At which share of Ge replaced by Sn does Si3Ge (R3m) have a Young's modulus of 135.10 GPa? We accept a deviation of 2.00 GPa. The calculations use PBEsol in the unnamed plane-wave code. You can run the calculation at 0, 33.3, 66.7 and 100 %, but at no other setting.

First we calculate at 0 %. This gives 145.35 GPa.

The first run used the setting at one end of the range, and its value is too high. Only settings on one side are left. The next run uses 66.7 %. It gives 125.46 GPa.

A straight line through the last two runs reaches the target at about 34 %. The nearest available setting is 33.3 %. It gives 135.20 GPa.

This is within the tolerance, so the search ends.

For reference, the table below lists the runs in the order in which they were carried out.

| share replaced (%) | Young's modulus (GPa) |
|---|---|
| 0 | 145.35 |
| 66.7 | 125.46 |
| 33.3 | 135.20 |